# Tuning the volume per atom of Co3NiSi4 (R3) by pressure

At which pressure does Co3NiSi4 (R3) have a volume per atom of 10.53 Å³, within 0.01 Å³? We answer this question with PBEsol calculations in VASP. Only the settings 0, 1.5, 3 and 6 GPa are open to us for calculations.

The search starts at 0 GPa, where the result is 10.66 Å³. So far the result is too high. We know that pressure lowers the volume per atom. This points to 3 GPa, which yields 10.53 Å³. Since the value is within the tolerance, the search ends.